The question is which biaxial strain in the (010) plane gives TaMo3Se8 (Imm2) a mean nearest-neighbour distance of 2.5369 Å, within 0.0006 Å. Runs at several settings with PBE+D3(BJ) in VASP answer it. For reference, the available settings are -1, -0.5, 0, +0.5 and +1 %, and no others.

At 0 %, the first calculation yields 2.5401 Å. So far the result is too high, and stretching a crystal usually moves its atoms apart. The search therefore continues with -0.5 %, and the value becomes 2.5371 Å. This falls within the tolerance, so the search is complete.